Out of 13 crystals that contain zirconium, one with a maximum zone-centre phonon frequency without LO shift of 839 cm⁻¹ is wanted, within 20 cm⁻¹. The maximum zone-centre phonon frequency without LO shift of each candidate is calculated separately, with MACE-MPA-0+D3(BJ) in MACE.

Earlier calculations give the bulk modulus of each candidate, as listed below.

```
candidate,structure,bulk modulus (GPa)
Zr5SiN8,R-3m,189.4
Zr3GeO8,Cmmm,189.6
Zr2HfSiO8,I-4,214.2
Zr3Hf3Si2O16,C2,218.9
ZrHf4Se10,C2/m,30.5
SrCaZr2O6,Cmmm,154.3
Zr2SeS3,P-3m1,40.5
ZrHf2TiS8,C2/m,45.9
ZrSn3S8,P2/m,45.5
Mg4ZrTiO8,C2/m,157.4
Ca2ZrPbO6,P4/mmm,145.6
ZrSnS4,P2/m,47.2
BaCaZr2O6,Fm-3m,161.8
```

Earlier results for crystals that contain zirconium show that those with a higher bulk modulus mostly have a higher maximum zone-centre phonon frequency without LO shift. This guides the choice of candidates.

First, Zr2HfSiO8 is calculated, giving 783 cm⁻¹. Since the value is too low, the next choice is Zr3Hf3Si2O16, with a higher bulk modulus of 218.9 GPa. The result is 838 cm⁻¹. This is the crystal the search was looking for.